## Search over biaxial strain in the (001) plane for a prescribed mean nearest-neighbour distance of AlGa2As3 (Imm2)

Objective: find the biaxial strain in the (001) plane at which the mean nearest-neighbour distance of AlGa2As3 (Imm2) reaches 2.494 Å within 0.001 Å. Each run is a SevenNet-l3i5 calculation in SevenNet 0.13.0. Runs are available only at the following settings: -2, -1, 0, +1 and +2 %.

First run: setting 0 %, result 2.487 Å. As stretching a crystal usually moves its atoms apart, a value that is too low indicates on which side to continue. The next run uses +2 % and yields 2.502 Å.

A straight line through the two most recent results crosses the target at approximately +0.9 %. Calculated at +1 %: 2.494 Å. This is within the tolerance, and the search ends.